Among 10 crystals that contain aluminium, which one has a transverse speed of sound of 3.1 km/s? The tolerance is 0.1 km/s. Candidates are calculated one after another with PET-OMat-S in UPET.

For every candidate, the mean atomic mass is known in advance. It is listed below.

| candidate | mean atomic mass (u) |
|---|---|
| AlGa2P2N (Imm2) | 40.4 |
| LaAlO3 (R-3c) | 42.8 |
| ZnAl4As4Se (R3m) | 55.2 |
| AlIn5P6 (Pm) | 65.6 |
| K2NaAlP2 (Ibam) | 31.7 |
| AlInCoNi (I4/mmm) | 64.9 |
| Al6As5P (Pm) | 47.3 |
| Al4InP4N (R3m) | 36.1 |
| NbAl3C4 (Cmmm) | 27.7 |
| Al3Co2 (R-3m) | 39.8 |

Earlier results for crystals that contain aluminium show that those with a higher mean atomic mass mostly have a lower transverse speed of sound. This trend guides the choice of candidates.

Candidate one is AlGa2P2N. Its calculated transverse speed of sound is 3.9 km/s. The target is lower than this result. A candidate with a higher mean atomic mass is therefore chosen. ZnAl4As4Se, at 55.2 u, gives 3.1 km/s. This matches the target of 3.1 km/s within the tolerance. It is the crystal that was sought.